Which of 11 crystals of space group Cmc2_1 has a minimum direct gap of 2.85 eV, within 0.20 eV? Each candidate is calculated in turn. The calculations use G0W0@PBE in VASP 6.6.1. Before these calculations, the structures had been relaxed with PBEsol.

Known values of the mean atomic mass for the candidates are these.

```
candidate  mean atomic mass (u)
Si2SnC3                   35.15
Al3As2P                   43.63
Li2SiO3                   14.99
HfSi2C3                   45.12
NaSi2N3                   20.20
MgGeO2                    32.23
Si2N2O                    20.04
Na2SiO3                   20.34
Al2O3                     20.39
Ti2N2O                    27.95
Cs2Se3                   100.55
```

The candidates are crystals of space group Cmc2_1. For such crystals of space group Cmc2_1, earlier results link a higher mean atomic mass with a smaller minimum direct gap in most cases. The choice relies on this link. The first candidate is HfSi2C3. Its minimum direct gap comes out at 0.52 eV. That is too low. The next candidate has a lower mean atomic mass. It is Al2O3, with a mean atomic mass of 20.39 u. It gives 7.09 eV. A linear estimate from the last two results points to a mean atomic mass near 36.35 u. The closest candidate left is Si2SnC3, with 35.15 u. Its result is 3.22 eV. This lies above the target. The search moves to a higher mean atomic mass. The candidate is Al3As2P (43.63 u), and it gives 2.78 eV. This crystal is the one sought. The search ends.